**A search over crystals of space group P-43m for a given band gap**

Among 14 crystals of space group P-43m, one is sought with a band gap of 2.607 eV, within 0.100 eV. Since each band gap must be calculated with LDA (VWN) in FLEUR MaX-R8.1, the candidates are taken one by one. Before the present calculations, all structures were relaxed with PBE.

The mean atomic mass is already known for each candidate and is listed below.

```
candidate  mean atomic mass (u)
NbAu3Se4                  125.0
Ga3InSb4                  101.4
Si7Ge                      33.7
Si3Sn5                     84.7
Y3AlN4                     43.7
Na5Li3O4                   16.6
Al3GaSb4                   79.7
Al4SbAs3                   56.8
BaNaIn3P4                  69.9
GaAl3As4                   56.3
NaLi7O4                    11.3
BaNaGa3P4                  54.8
Na7LiO4                    19.3
GaIn3Sb4                  112.7
```

Among crystals of space group P-43m, a higher mean atomic mass has mostly been found together with a smaller band gap in earlier results. The search makes use of this.

For Na7LiO4, taken first, the result is 2.012 eV.

The result falls short of the target. The next candidate therefore has a lower mean atomic mass: NaLi7O4 (11.3 u), which gives 4.397 eV.

A straight line through the last two results puts the target at a mean atomic mass of about 17.3 u. Of the remaining candidates, Na5Li3O4 comes nearest (16.6 u), and it gives 2.550 eV.

This crystal is therefore the one that was sought, and the search ends here.